## Volume per atom of AlGaCu6 (Pmm2) as a function of pressure

This record follows a search for the pressure that brings the volume per atom of AlGaCu6 (Pmm2) to 11.54 Å³, within 0.06 Å³. All runs used PBEsol in VASP 6.6.1. Results can be looked up for the settings 0, 5, 10 and 15 GPa, but not for any intermediate setting.

We start at 0 GPa, which gives 12.01 Å³. We know that pressure lowers the volume per atom. With the value too high, the next run uses 10 GPa and gives 11.34 Å³.

From a linear estimate based on the last two runs, the target should lie at about 7.0 GPa. Running at 5 GPa, the closest available setting, gives 11.65 Å³. The search ends without a match. Between 5 GPa and 10 GPa the result crosses 11.54 Å³, yet both miss the tolerance. 5 GPa comes closest, giving 11.65 Å³. By linear interpolation, the target would be reached near 6.8 GPa.